The search looks among 10 crystals that contain lanthanum for one with a volume per atom of 13.395 Å³, within 0.400 Å³. Candidates are calculated one by one with HSE06 in the unnamed code. The candidates and their known mean atomic masses are:

```
candidate           mean atomic mass (u)
La2ScAlO6 (C2/m)                      45
La2ScInO6 (P2_1/c)                    53
LaS (rock salt)                       85
La2O3 (P-3m1)                         65
La2CuO4 (I4/mmm)                      58
LaN (P6_3/mmc)                        76
LaWO4 (Cmmm)                          64
Ba2LaRuO6 (R-3)                       61
La2ScGaO6 (C2/m)                      49
La2ScInO6 (C2/m)                      53
```

Earlier results for crystals that contain lanthanum show that those with a higher mean atomic mass mostly have a larger volume per atom. This trend guided the choice of candidates. The search starts with LaWO4, which gives 14.337 Å³. Too high, so the search moves to a lower mean atomic mass. Ba2LaRuO6, with 61 u, gives 15.521 Å³. Contrary to the rule, Ba2LaRuO6 leads away from the target. The mean atomic mass alone does not decide the outcome, and the search continues. Since the value is above the target, La2ScInO6 (C2/m) is chosen for its lower mean atomic mass of 53 u. Its result is 13.646 Å³. This crystal meets the target of 13.395 Å³, so the search stops here.